At which strain along [010] under uniaxial stress does the density of Li4Nb3Mn3Te2O16 (Cm) reach 4.673 g/cm³, within 0.004 g/cm³? This question is answered by calculations with PBE in the unnamed plane-wave code. Calculations can be carried out only at the following settings: -2.4, -1.2, 0, +1.2 and +2.4 %.

Starting at 0 %, the value comes out as 4.627 g/cm³.

The value obtained so far is too low. Since stretching a crystal usually lowers its density, the next run uses -2.4 %, which gives 4.673 g/cm³. With this value the target of 4.673 g/cm³ is met within the tolerance, and the search is finished.